To find which of 13 crystals of the CsCl type reaches a Debye temperature of 359.58 K (within 10.00 K), I calculated candidates one after the other using PET-MAD-S 1.6 in UPET. Here are the known values of the mean atomic mass for all the candidates.

```
candidate  mean atomic mass (u)
LaCd                     125.66
AlPd                      66.70
YAu                      142.94
MgRh                      63.61
LiLu                      90.95
LiMg                      15.62
ZrRu                      96.15
InI                      120.86
ScAg                      76.41
LaTe                     133.25
LiSc                      25.95
CsBr                     106.41
TiOs                     119.05
```

The guide here was a trend from earlier results for crystals of the CsCl type, in which a higher mean atomic mass mostly comes with a lower Debye temperature.

LaCd came first and gave 133.12 K.

Since the result was too low, I moved to a crystal with a lower mean atomic mass, MgRh (63.61 u), and got 418.75 K.

The last two results, joined by a straight line, point to a mean atomic mass of about 76.46 u. Among those left, ScAg is closest with 76.41 u. Its result was 291.41 K.

A linear estimate from the last two results gives a mean atomic mass of about 69.56 u. The nearest candidate still left was AlPd (66.70 u), which gave 366.87 K.

This one fits, and the search ended after four runs.